# Minimum direct gap of CdF2 (fluorite) as a function of pressure

The aim here is to find the pressure at which CdF2 (fluorite) has a minimum direct gap of 3.57 eV, within 0.02 eV. The minimum direct gap was calculated with PBE in the unnamed code. The setting can take only the values -2, -1, 0, 0.9, 2.1, 4.5, 9, 15 and 30 GPa, and no other values were available for the calculations.

Starting at 0 GPa, we obtain 3.47 eV. Because the value is too low and one run gives no direction, we made a second run at −1 GPa. This yields 3.45 eV.

Fitting a straight line to the last two points gives an estimate of about 5.00 GPa. The next run is at the nearest available setting, 4.5 GPa, and gives 3.58 eV. With this, the target of 3.57 eV is met within the tolerance, and the search is finished after three runs.